Calculations with PBE in VASP are used to find the biaxial strain in its plane at which the electron affinity of MnBiSbTe4 (single layer) equals 4.55 eV to within 0.03 eV. Runs can only be made at the following settings: 0, +1.2, +2.4 and +3.6 %.

The first run, at 0 %, gives 4.04 eV. Setting +2.4 % was chosen next. The first run, at the end of the available range, had given a value below the target, which leaves only settings on one side. The run with +2.4 % gives 4.39 eV.

Fitting a straight line to the last two results puts the target near +3.5 %. A run at +3.6 %, the nearest available setting, yields 4.54 eV. That meets the target of 4.55 eV within the set tolerance, so no further runs are needed.